## Strain along [001] under uniaxial stress and the mean nearest-neighbour distance of Ti3TaSi4 (Pmmm)

At which strain along [001] under uniaxial stress does the mean nearest-neighbour distance of Ti3TaSi4 (Pmmm) reach 2.567 Å, within 0.001 Å? Calculations with PBEsol in VASP answer this. The available settings are -3.6, -2.4, -1.2 and 0 %. No others can be used.

We start at 0 %. The result is 2.586 Å. The current result is too high. Because stretching a crystal usually moves its atoms apart, the search turned to -2.4 %, which gave 2.567 Å. The value falls within the tolerance. The search took two runs in all.